The search covers 13 crystals of four elements. Its aim is a formation energy of -0.5829 eV/atom, within 0.1000 eV/atom. Each step is one calculation with revTPSS in VASP. The candidates and their known mean atomic masses are listed below.

```json
[
  {"candidate": "LiScTeS (Pmm2)", "mean atomic mass (u)": 52.89},
  {"candidate": "KLaZr2O6 (P4/mmm)", "mean atomic mass (u)": 45.64},
  {"candidate": "Pt2Ir2SiGe3 (Pm)", "mean atomic mass (u)": 127.57},
  {"candidate": "Ti2NbSi4Ge2 (C222)", "mean atomic mass (u)": 49.58},
  {"candidate": "Y2ScAlN4 (P-42m)", "mean atomic mass (u)": 38.22},
  {"candidate": "Cs2Ga2Br3Cl3 (Fmm2)", "mean atomic mass (u)": 75.13},
  {"candidate": "YAlGaN3 (Imm2)", "mean atomic mass (u)": 37.94},
  {"candidate": "Hg4TeSe2S (P4/mmm)", "mean atomic mass (u)": 140.00},
  {"candidate": "YSc3In4N8 (P3m1)", "mean atomic mass (u)": 49.69},
  {"candidate": "Rb2TaNbO6 (Fm-3m)", "mean atomic mass (u)": 54.08},
  {"candidate": "FeRe2SnC (P4/mmm)", "mean atomic mass (u)": 111.80},
  {"candidate": "Na2SnPbO4 (P-6m2)", "mean atomic mass (u)": 54.49},
  {"candidate": "Cd3TeSeS (Imm2)", "mean atomic mass (u)": 95.98}
]
```

Among crystals of four elements, a higher mean atomic mass mostly goes with a higher formation energy. This rule comes from earlier results. It is used to pick the next candidate.

1. The search starts with KLaZr2O6. The result is -3.2250 eV/atom.
2. This is below the target. The next candidate should have a higher mean atomic mass. The choice is Hg4TeSe2S (140.00 u), which gives -0.0268 eV/atom.
3. If the last two results are joined by a straight line, the target corresponds to a mean atomic mass of roughly 123.59 u. Among those not yet calculated, Pt2Ir2SiGe3 (127.57 u) is nearest, and the result is -0.5461 eV/atom.

With this result the search is complete after three runs. This crystal is the answer.